For V2O3 (corundum), the aim is a shortest interatomic distance of 1.920 Å within 0.002 Å, reached by varying the pressure. The runs use PBEsol in the unnamed code. Runs can be carried out at -2, -1, 0, 0.3, 0.7, 1.5, 3, 7.5 and 10 GPa, and at no other setting.

The first run, at 0.7 GPa, gives 1.945 Å. The value obtained so far is too high. Since pressure usually brings the atoms closer together, the next run uses 7.5 GPa, which gives 1.927 Å. Following a straight line through the two latest results leads to about 10.14 GPa. The nearest setting, 10 GPa, produces 1.921 Å. This is within the tolerance, and the search ends after three runs.